For TiSi2C3 (P3m1), I searched for the strain along [0001] under uniaxial stress that gives a mean nearest-neighbour distance of 1.9053 Å within 0.0020 Å, using PET-OMat-S in UPET 0.3.1. The setting can only take the values -3, -2, -1 and 0 %.

First run, at -3 %: 1.9007 Å. The value so far is too low. Since stretching a crystal usually moves its atoms apart, the next setting to try is -1 %, which gives 1.9164 Å.

From a linear estimate the target lies at about -2.4 %, so next is -2 %, the closest available. It gives 1.9083 Å. Neither -3 % nor -2 % gets within the tolerance, although the two are neighbours and their results enclose 1.9053 Å. Closest: -2 % (1.9083 Å). If the value varied linearly between them, the target would be reached at about -2.4 %.